**The density of TiTaAl6 (C2/m) and the biaxial strain in the (001) plane that delivers it**

Calculations with PBEsol, run in VASP 6.6.1, are used to find the biaxial strain in the (001) plane that brings the density of TiTaAl6 (C2/m) to 5.28 g/cm³, allowing 0.01 g/cm³ either way. The choice is limited, as the calculations can be carried out only at -2, -1, 0, +1 and +2 %.

Starting at -2 %, we obtain 5.35 g/cm³. Because stretching a crystal usually lowers its density, a value that is too high points towards 0 %. Running that setting yields 5.21 g/cm³.

A straight line through the last two runs reaches the target at about -1.0 %. The nearest available setting is -1 %, which gives 5.28 g/cm³. That is within the tolerance, so the search stops here.